# Which of the crystals that contain molybdenum has the required formation energy

Among 10 crystals that contain molybdenum, we seek one whose formation energy is -0.52 eV/atom, to within 0.03 eV/atom. Each candidate is calculated in turn with r2SCAN, using the unnamed code.

For each candidate, the mean nearest-neighbour distance has already been calculated. The table gives these values.

| candidate | mean nearest-neighbour distance (Å) |
|---|---|
| TaMo (CsCl type) | 2.7844 |
| Al4CuMo (I4/mmm) | 2.5810 |
| VMoN2 (P-6m2) | 2.1027 |
| Ti3MoGe2 (P-3m1) | 2.6165 |
| MoB (I4_1/amd) | 2.0892 |
| ZrMoN2 (P-6m2) | 2.1899 |
| NbMo3CN3 (P3m1) | 2.1816 |
| Nb2Mo (I4/mmm) | 2.7765 |
| NbMoN2 (P-6m2) | 2.1951 |
| FeMo (CsCl type) | 2.6134 |

Earlier results for crystals that contain molybdenum show that those with a larger mean nearest-neighbour distance mostly have a higher formation energy as well. This guides the choice of the next candidate.

We begin with VMoN2, for which the calculation gives -0.90 eV/atom.

Too low a value calls for a larger mean nearest-neighbour distance. The next candidate is NbMoN2, at 2.1951 Å, and it yields -0.84 eV/atom.

Assuming a straight-line relation between the last two results, we arrive at a mean nearest-neighbour distance of about 2.6879 Å. Taking Ti3MoGe2, at 2.6165 Å the nearest remaining, we find -0.54 eV/atom.

The result matches the target of -0.52 eV/atom within the tolerance, so this is the crystal we were looking for.